At which strain along [001] under uniaxial stress does the transverse strain of Mn2CoPd (P4/mmm) come to 0.44 %? We accept results within 0.08 %. The calculations use SevenNet-l3i5 in SevenNet. The runs are limited to -2, -1, +1 and +2 %.

The first run is at +1 %. It gives -0.40 %. The value so far is too low. We know that a crystal that is stretched in one direction usually shrinks across it. So the next run used -2 %. It gave 0.84 %. A linear estimate from the last two runs gives about -1.0 %. The closest setting we have is -1 %. The run there gives 0.41 %. This is within the tolerance, and the search is finished.